Which of the 15 crystals that contain tantalum reaches a bulk modulus of 463.9 GPa, within 9.0 GPa? We answer this by calculating candidates one at a time with MACE-MPA-0 in MACE.

Previous calculations supply the volume per atom of each candidate. They are summarised in the following table.

```
candidate   structure  volume per atom (Å³)
Li5TaSe5         C2/m                 21.34
TaNbAs3P           Cm                 17.65
Ta2Nb3VN6          P3                 11.12
Ta2NbCo2Cu     I4/mmm                 14.46
TiTa2Al9         Fmmm                 15.36
TiTaRu2       Heusler                 15.17
Hf2TiTaN4        P2/m                 10.94
Ta6C2N           P312                 13.82
TaW3Si8          Cmmm                 13.71
TaCo2Ru        P4/mmm                 13.09
LiTa2AgS6        Cmmm                 20.70
TaW2N3           Amm2                 10.18
TaNb3C4         P-6m2                 13.15
Ta4Co2WMo      P4/mmm                 15.62
TaGaC2            R3m                 13.44
```

A useful guide comes from earlier results for crystals that contain tantalum: where the volume per atom is larger, the bulk modulus is mostly lower.

For the first candidate, Ta2NbCo2Cu, the result is 176.2 GPa. The target lies higher, so we went to a crystal with a smaller volume per atom: TaW2N3, at 10.18 Å³, which gives 464.4 GPa. With this value inside the tolerance, the search is complete and this crystal is the answer.